### Selecting one of the crystals of space group I-4m2 by its maximum zone-centre phonon frequency without LO shift

To find which of 12 crystals of space group I-4m2 has a maximum zone-centre phonon frequency without LO shift of 645.0 cm⁻¹ within 10.0 cm⁻¹, I calculated the candidates one by one with SevenNet-l3i5 in SevenNet.

The table below gives the bulk modulus of every candidate, taken from earlier calculations.

| candidate | bulk modulus (GPa) |
|---|---|
| HfVNiSi2 | 168.2 |
| Hg5Te4Se | 35.3 |
| Si3Ge5Sn2 | 66.4 |
| MgZn2Se3 | 50.8 |
| HfNbO4 | 174.9 |
| BeHg2Te2Se | 44.5 |
| Ta2Mo2CN | 225.0 |
| LaNbSi2O8 | 165.1 |
| Al2GaSbAs2 | 58.9 |
| NbAlO4 | 170.3 |
| GaCu2IN2 | 113.9 |
| ZrHf2TaN4 | 279.3 |

In earlier results for crystals of space group I-4m2, the ones whose bulk modulus is higher mostly have a maximum zone-centre phonon frequency without LO shift that is higher. This trend, which I apply only within crystals of space group I-4m2, guided the choice. For the first candidate, Si3Ge5Sn2, the calculation gives 334.8 cm⁻¹. The value is below the target. Moving to a higher bulk modulus, I calculated HfNbO4, whose bulk modulus is 174.9 GPa, and found 527.8 cm⁻¹. A straight line through the last two results puts the target at a bulk modulus of about 240.8 GPa. Of the remaining candidates, Ta2Mo2CN comes nearest (225.0 GPa), and it gives 642.0 cm⁻¹. This crystal is therefore the one I was looking for.